### Selecting from films with (100) faces a crystal of given net spin moment per atom

Among 8 films with (100) faces, we look for one whose net spin moment per atom comes to 0.31 μB within 0.07 μB, calculating the net spin moment per atom with r2SCAN in the unnamed plane-wave code for one candidate after another. All structures had first been relaxed with PBE, and the present calculations were carried out on these relaxed structures.

Earlier calculations provide the density of states near the Fermi level for every candidate, as collected below.

| candidate | crystal structure | film | DOS within 0.2 eV of the Fermi level (states/eV per atom) |
|---|---|---|---|
| Fe2CoNi(100) | Imm2 | 4.9 Å | 0.743 |
| TiNbO4(100) | I-4m2 | 5.9 Å | 0.192 |
| Ni2PdPt(100) | – | 9 Å, Pd at the surface | 0.924 |
| Co2Cu(100) | I4/mmm | 6.4 Å | 0.730 |
| NbMnGe2Pb2(100) | – | 8 Å, Pb at the surface | 0.730 |
| NbMnGe4(100) | – | 8 Å, Ge at the surface | 0.561 |
| TiVO4(100) | Pmn2_1 | 8.7 Å | 0.164 |
| FeCo5Ru(100) | – | 8 Å, Ru at the surface | 0.785 |

Earlier results for films with (100) faces show that those with a higher density of states near the Fermi level mostly have a larger net spin moment per atom as well, and this guides the choice among the candidates.

1. The search starts with FeCo5Ru(100), and the result is 2.04 μB.
2. Being too high, this points towards a lower density of states near the Fermi level. The candidate TiNbO4(100), with a density of states near the Fermi level of 0.192 states/eV per atom, gives 0.06 μB.
3. Since the result falls short of the target, we turn to a higher density of states near the Fermi level and take Co2Cu(100), with 0.730 states/eV per atom, which gives 1.26 μB.
4. To bring the result down, a crystal with a lower density of states near the Fermi level is chosen, namely NbMnGe4(100) at 0.561 states/eV per atom, and it yields 0.48 μB.

The search ends after four runs without a crystal that meets the requirement. Both the values obtained and the guiding rule indicate that a density of states near the Fermi level between 0.192 states/eV per atom and 0.561 states/eV per atom would be needed, yet no untried candidate has a density of states near the Fermi level in that range. Of the crystals examined, NbMnGe4(100) came nearest, with 0.48 μB.